## Tuning the minimum direct gap of BaCaSeO (P4/mmm) by pressure

Calculations with LDA in FLEUR MaX-R8.1 are used to find a suitable pressure for BaCaSeO (P4/mmm). The target is a minimum direct gap of 1.529 eV. The tolerance is 0.007 eV. The calculations start from structures that had already been relaxed with PBE. Calculations are restricted to the settings 0, 1.5, 3 and 4.5 GPa.

The starting setting is 3 GPa. The calculated value there is 1.484 eV.

Since the value is too low, the setting has to change. Which way to change it is unknown after one run. The run at 0 GPa gives 1.581 eV.

The linear estimate through the two latest points is 1.6 GPa. Rounded to an available setting, this is 1.5 GPa. The calculation there gives 1.532 eV.

The result matches the target of 1.529 eV within the tolerance. No further runs are needed.